The task is to find which of 12 crystals that contain cobalt has a formation energy of -0.39 eV/atom, within 0.02 eV/atom. The formation energy is calculated for one candidate at a time, with SevenNet-l3i5 in SevenNet.

Earlier calculations give the mean nearest-neighbour distance for every candidate. They are listed below.

```
candidate   structure  mean nearest-neighbour distance (Å)
FeCo2Pd          P2/m                               2.5911
CoNi4Si10      I4/mmm                               2.3319
LuCo4P2      P4_2/mnm                               2.3339
CrCo2Ge       Heusler                               2.4843
CoIrRu           P3m1                               2.6331
CoNi2Pt3         C2/m                               2.6064
Co2NiAg        I4/mmm                               2.5985
CoCu               Cm                               2.4580
Ti2MnCo        P4/mmm                               2.5739
FeCo2Pt            Cm                               2.4218
VCo2Ni2Si3         Pm                               2.3068
CoNiPt2Ge4         Pm                               2.3984
```

The choice of candidates is guided by earlier results. For crystals that contain cobalt, those with a larger mean nearest-neighbour distance mostly have a higher formation energy.

1. The search starts with CrCo2Ge. The result is -0.16 eV/atom.
2. This is above the target. The next crystal is CoNiPt2Ge4, whose mean nearest-neighbour distance of 2.3984 Å is smaller. It gives -0.39 eV/atom.

This value is close enough to the target. No further crystal is checked.